## Pressure and the band gap of PbSb2O6 (P-31m): locating a target value

The task is to find the pressure at which PbSb2O6 (P-31m) has a band gap of 3.26 eV. A deviation of 0.02 eV is allowed. Each run is a calculation with GLLB-SC, done in GPAW 26.7.0. Before these calculations, the structures had been relaxed with PBEsol. The allowed settings are 0, 3, 6 and 12 GPa. We cannot run a calculation at any other setting.

First, a run at 0 GPa. This gives 3.40 eV. Since the first run sits at the end of the range and gives a value that is too high, only one direction is open. We try 6 GPa. This gives 3.16 eV.

Fit a straight line to the last two points. The target falls at about 3.5 GPa. So the next run is at 3 GPa. It gives 3.27 eV. This meets the target of 3.26 eV within the tolerance. The search took three runs.